This section determines the biaxial strain in the (001) plane for which the maximum zone-centre phonon frequency without LO shift of Co2P (antifluorite) is 372 cm⁻¹ within 1 cm⁻¹. All runs use PET-OMat-S in UPET. Runs are available at 0, +0.75, +1.5 and +2.25 % and at no intermediate or further settings.

The first calculation is done at 0 % and gives 400 cm⁻¹. With the first run at the edge of the range giving too high a value, the search could only move in one direction. +1.5 % was therefore used next and gave 383 cm⁻¹.

Drawing a straight line through the last two points puts the target near +2.47 %. The run at +2.25 %, the nearest available setting, gives 372 cm⁻¹. With 372 cm⁻¹ at +2.25 %, the target is met after three runs.